### Finding the right biaxial strain in the (100) plane for a chosen minimum direct gap in SnO2 (rutile)

The aim is to find the biaxial strain in the (100) plane that gives SnO2 (rutile) a minimum direct gap of 3.024 eV, within 0.020 eV. This is worked out with a series of calculations using HSEsol in VASP. The crystal structures were relaxed beforehand with HSE06, a different method from the one used for these values. The choice is limited to the settings that can actually be calculated, namely -2.25, -1.5, -0.75 and 0 %.

To begin with, a run at 0 % gives 2.785 eV. The opening run sat at one end of the range of settings, and its value was too low. With only one direction left to explore, we move to −1.5 %, which produces 2.977 eV. The result moved toward the target without reaching it. A run further on, at −2.25 %, gives 3.085 eV. The search ends without a match. Settings −2.25 % and −1.5 % sit next to each other and bracket the target of 3.024 eV, but both results miss it by more than the tolerance. Of the two, −1.5 % comes closer, with 2.977 eV. Drawing a straight line between them puts the target at roughly −1.83 %.